## Finding a crystal with a set band gap among crystals with the zinc-blende structure

Candidates: 8 crystals with the zinc-blende structure. Target band gap: 0.247 eV, within 0.060 eV. Method: vdW-DF-cx in SIESTA, one candidate at a time.

Known values of the mean nearest-neighbour distance, from earlier calculations, are as follows:

| candidate | mean nearest-neighbour distance (Å) |
|---|---|
| TaGe | 2.509 |
| GaBi | 2.775 |
| BN | 1.571 |
| GaP | 2.383 |
| SiC | 1.901 |
| TiGe | 2.516 |
| GaGe | 2.498 |
| InAs | 2.663 |

Among crystals with the zinc-blende structure, a larger mean nearest-neighbour distance mostly goes with a smaller band gap. Earlier results show this. The choice of candidate follows it. The opening candidate, GaP, yields 1.567 eV. That is too high. The next candidate has a larger mean nearest-neighbour distance: GaBi, at 2.775 Å. It gives 0.000 eV. A straight line through the last two results puts the target at a mean nearest-neighbour distance of about 2.713 Å. Of the remaining candidates, InAs comes nearest, at 2.663 Å. It gives 0.000 eV. Too low. TiGe, with a smaller mean nearest-neighbour distance of 2.516 Å, comes next. It yields 0.241 eV. This crystal meets the target of 0.247 eV. The search stops.